We want the pressure at which the electronic permittivity of Sc2InN3 (Immm) comes to 9.396, give or take 0.009. Calculations with PBE in VASP 6.6.1 should tell us. Keep in mind that the calculations can only be done at 0, 2, 4 and 6 GPa.

The first run, at 0 GPa, gives 9.572. Too high at the very first setting, which was already at the edge of the range. So the search can only continue on one side, and 2 GPa is the next stop. It returns 9.506. The straight line through the two most recent runs hits the target around 5.3 GPa. At 6 GPa, the nearest available setting, we get 9.393. This one is within tolerance. 6 GPa gives 9.393 against a target of 9.396, found in three runs.